# Mean nearest-neighbour distance of HfTiNb2N4 (P2/m) versus biaxial strain in the (001) plane: search for a target value

Runs with PBE in VASP determine at which biaxial strain in the (001) plane the mean nearest-neighbour distance of HfTiNb2N4 (P2/m) comes to 2.195 Å, within 0.001 Å. Results can be obtained for -1.5, -0.75, 0, +0.75 and +1.5 %, but not for intermediate or other settings.

The run at 0 % comes first and gives 2.181 Å. Because stretching a crystal usually moves its atoms apart, a value that is too low points to the next setting, +1.5 %. It gives 2.195 Å. This lies within the tolerance, and the search is complete.